At which strain along [100] under uniaxial stress does the density of CsGeI2Br (Pmmm) reach 4.570 g/cm³, within 0.006 g/cm³? We answered this with calculations using PET-MAD-S 1.6 in UPET. The available runs are restricted to -2, -1, 0, +1 and +2 %, and intermediate settings were not computed.

A first calculation at 0 % yields 4.559 g/cm³.

Given that stretching a crystal usually lowers its density, a value that is too low points toward −1 %, and the run there gave 4.590 g/cm³.

No setting meets the tolerance. The target of 4.570 g/cm³ lies between the results at the neighbouring settings −1 % and 0 %, but neither is close enough. The nearest is 0 %, with 4.559 g/cm³, and a straight line between the two results reaches the target at about −0.4 %.